**Step by step: choosing the pressure for a wanted mean nearest-neighbour distance in TiN (rock salt)**

Our goal was a mean nearest-neighbour distance of 2.104 Å, within 0.001 Å, for TiN (rock salt). The question was which pressure gave this, and we found out by calculation with revPBE in VASP. We could only run calculations at 0, 3, 6 and 12 GPa, so we limited the search to these settings.

At 0 GPa, the first calculation gave 2.134 Å. At this point the value was too high. We knew that pressure usually brings the atoms closer together, so we chose 3 GPa as the next setting, on the side that this pointed to. It gave 2.126 Å.

From the last two points, a straight line gave about 11.2 GPa for the target. The nearest available setting was 12 GPa. It gave 2.105 Å. Since this was close enough to the target of 2.104 Å, no further runs were needed.